For CsSrH3 (cubic perovskite), I searched for the strain along [001] under uniaxial stress that sets its mean nearest-neighbour distance to 2.6349 Å, within 0.0008 Å, using r2SCAN in GPAW. Only the following settings could be computed: -1, 0, +1 and +2 %.

I started at +1 % and got 2.6324 Å. So far the value was too low. It is well established that stretching a crystal usually moves its atoms apart, so the next setting to try was +2 %, and it gave 2.6344 Å. This falls within the tolerance, and I stopped there.